Search over biaxial strain in the (0001) plane for a target band gap of BeO (wurtzite)

For BeO (wurtzite), the biaxial strain in the (0001) plane is sought at which the band gap equals 8.123 eV to within 0.020 eV. The runs were made in GPAW 26.7.0 with r2SCAN. The runs are limited to -1, -0.5, 0, +0.5 and +1 %, and no other settings can be calculated.

A first run was made at 0 %, giving 8.339 eV. As the value is too high and the direction could not yet be judged, a second run was carried out at +1 %. A value of 8.121 eV was obtained. The tolerance is met, so the search is ended here.